Among 14 crystals that contain indium, a crystal with a bulk modulus of 124 GPa (tolerance 4 GPa) is sought. Candidates are calculated one after the other with PBE using the unnamed code.

For each candidate, the mean nearest-neighbour distance from earlier calculations is given in the table below.

| candidate | mean nearest-neighbour distance (Å) |
|---|---|
| YScInN3 (Imm2) | 2.3076 |
| GaIn3As2P2 (R3m) | 2.5343 |
| In2TeSe (P4/mmm) | 3.0546 |
| AlIn (P4/mmm) | 3.1162 |
| Al4In2As5P (Cm) | 2.4696 |
| MgIn2As2 (R-3m) | 2.7589 |
| InBPN (P3m1) | 1.8280 |
| In2CO (P3m1) | 2.2110 |
| GaIn2Sb2P (P3m1) | 2.6487 |
| Mg3In (Cu3Au type) | 3.1854 |
| AlInO3 (C2/m) | 1.8549 |
| GaIn5N6 (Pmm2) | 2.1120 |
| MgIn2Sn (Cmmm) | 3.2450 |
| In6AsP5 (C222) | 2.5890 |

The choice is guided by earlier results for crystals that contain indium, in which the bulk modulus is mostly lower where the mean nearest-neighbour distance is larger.

Starting with AlInO3, the result is 142 GPa.

Since the result is too high, a larger mean nearest-neighbour distance is required. The candidate GaIn5N6 (2.1120 Å) gives 127 GPa.

The search is ended here, since this crystal is the one sought. It was found after two runs.